I want to find which of 12 crystals that contain silicon has a volume per atom of 10.2 Å³, within 0.5 Å³. I calculate the volume per atom one candidate at a time with PBE in the unnamed code.

The candidates and their mean atomic masses, which are already known:

| candidate | mean atomic mass (u) |
|---|---|
| Zr2PdSi4Ge (P4/mmm) | 59 |
| SiSe3 (Cu3Au type) | 66 |
| Zn2Si2N (P-6m2) | 40 |
| SiC (I-43d) | 20 |
| Mo3Si (Pm-3n) | 79 |
| Si3Bi2Te2 (P4mm) | 108 |
| ScSi3C4 (P-43m) | 22 |
| HfTi2Si2 (P-6m2) | 66 |
| Si4P (Pm-3m) | 29 |
| Nb3Si2O (P4/mbm) | 58 |
| Ru2SiGe3 (P6_3/mmc) | 75 |
| Ta2Si2Ge (P-6m2) | 98 |

The choice is guided by earlier results for crystals that contain silicon, where a higher mean atomic mass has mostly come with a larger volume per atom.

For Ru2SiGe3, the first candidate, I get 18.5 Å³. That is too high, so I take a crystal with a lower mean atomic mass: Si4P, with 29 u. It gives 19.2 Å³. Against the rule of thumb, Si4P takes the value further from the target. So the mean atomic mass is not the only factor, and the search continues. To bring the value down I go to a lower mean atomic mass: SiC at 20 u gives 10.3 Å³. The result is close enough to 10.2 Å³, which makes this the crystal I was after.